LiBr (rock salt), lattice parameter a. Want 5.372 Å, within 0.010 Å. Will scan pressure. rSCAN calculations in GPAW 26.7.0. The available settings are 0, 1.5, 3 and 6 GPa. Nothing in between can be run.

At 0 GPa the value is 5.488 Å. The result is too high. From physics, pressure usually shortens the lattice parameters. So the search goes to 1.5 GPa. It gives 5.401 Å. Good direction. Not enough. Tried 3 GPa: 5.329 Å. 1.5 GPa and 3 GPa are neighbours, and the target of 5.372 Å falls between their results. Neither is close enough. The search ends without a match. Best is 1.5 GPa, at 5.401 Å. Linear interpolation gives about 2.1 GPa for the target.